Tuning the mean nearest-neighbour distance of TiVP2 (Imm2) by biaxial strain in the (010) plane

At which biaxial strain in the (010) plane does the mean nearest-neighbour distance of TiVP2 (Imm2) reach 2.447 Å, within 0.001 Å? r2SCAN calculations in VASP 6.6.1 answer this. You can run the calculation at 0, +0.8, +1.6 and +2.4 %, but at no other setting.

We start at 0 % and obtain 2.422 Å. So far the result is too low, and stretching a crystal usually moves its atoms apart. The search therefore moves to +0.8 % and obtains 2.430 Å.

From a straight line through the last two points, the target lies at about +2.50 %. At +2.4 %, the nearest available setting, the run gives 2.447 Å. The result is close enough to 2.447 Å, and the search ends here.